For Sn3N4 (P6_3/m) I wanted the share of Sn replaced by Ge at which the volume per atom reaches 12.776 Å³, within 0.100 Å³. I searched for it with PBEsol calculations in the unnamed plane-wave code. The settings are limited to 0, 16.7, 66.7, 83.3 and 100 %, so any run has to use one of them.

My first run was at 83.3 %. It gave 13.018 Å³. The result lies above the target, but one run says nothing about the direction, so I added a run at 16.7 %. That gave 15.626 Å³.

This took the value further from the target. I went the other way, to 100 %, and got 12.386 Å³. This search ended without a match. 83.3 % and 100 % are next to each other among the available settings, and their results enclose 12.776 Å³, yet both fall outside the tolerance. I record 83.3 % as the closest, with 13.018 Å³. Interpolating linearly between them puts the target at about 90 %.